Looking through crystals of space group P-6m2 for a suitable phonon-limited resistivity at 300 K

This part looks for a crystal among 11 crystals of space group P-6m2 whose phonon-limited resistivity at 300 K is 25 μΩ cm, with a tolerance of 2 μΩ cm. Candidates are calculated one after the other with r2SCAN, using the unnamed code. Earlier calculations give the Drude plasma energy for every candidate, as shown in the following table.

```
candidate  Drude plasma energy (eV)
TiTaN2                          4.3
InAu2Sb                         6.3
HfTaN2                          4.5
NiRu5                           7.2
Nb2VCN2                         3.7
Pd3Pt                           6.4
BaAlSi                          3.4
NbVC2                           5.4
ZrTiN2                          4.4
ZrTaN2                          4.4
BaAlGa                          2.9
```

For crystals of space group P-6m2, previous calculations suggest that a higher Drude plasma energy usually goes together with a smaller value of the phonon-limited resistivity at 300 K. The search made use of this trend.

1. The search starts with InAu2Sb, which gives 16 μΩ cm.
2. The result lies below the target, so NbVC2 is tried next, as its Drude plasma energy is lower (5.4 eV). It gives 26 μΩ cm.

With this value inside the tolerance, this crystal is the one that was looked for.